The electron affinity of GaIn3Se4 (single layer) as a function of biaxial strain in its plane

At which biaxial strain in its plane does the electron affinity of GaIn3Se4 (single layer) come to 4.406 eV, within 0.030 eV? We answer this with PBEsol calculations in GPAW. Runs are available at 0, +1, +2 and +4 % and at no other setting.

Our first run uses 0 % and returns 4.288 eV.

The opening run at the edge of the range returns a value below the target. That leaves settings on one side only, and +2 % comes next, with a result of 4.546 eV.

Drawing a straight line through the last two results places the target near +0.9 %. We take +1 %, the nearest setting we can use, and obtain 4.417 eV.

The value is close enough to the target, so the search concludes after three runs.